Search over biaxial strain in the (100) plane for a set maximum zone-centre phonon frequency without LO shift in TiSi (Pnma)

Aim: find the biaxial strain in the (100) plane at which TiSi (Pnma) has a maximum zone-centre phonon frequency without LO shift of 473.34 cm⁻¹, within 1.00 cm⁻¹. The runs use r2SCAN in the unnamed plane-wave code. Only -0.8, 0, +0.8 and +1.6 % are on offer as run settings.

The first run, at 0 %, gives 464.78 cm⁻¹. As the value is too low and a single run gives no direction, the next run is at -0.8 %. It comes out at 473.28 cm⁻¹. Inside the tolerance, so no further runs are needed. Two runs in all.